## How to tune the volume per atom of TaNb2N3 (Pmn2_1) through the biaxial strain in the (001) plane

At which biaxial strain in the (001) plane does the volume per atom of TaNb2N3 (Pmn2_1) reach 10.891 Å³? We allow a tolerance of 0.020 Å³ and find the answer with PET-OMAD-S calculations in UPET 0.3.1. The settings available to us are limited to -1.6, -0.8, 0, +0.8 and +1.6 %, so the search has to stay within these values.

The first run, at 0 %, gives 10.657 Å³. The value so far is too low. We know that stretching a crystal usually gives it more volume, so the next setting should lie on the side this points to. We try +1.6 %, which gives 10.898 Å³.

We have reached 10.891 Å³ within the tolerance, and the search ends here. If we want exactly 10.891 Å³, interpolating between the runs gives a setting of about +1.554 %.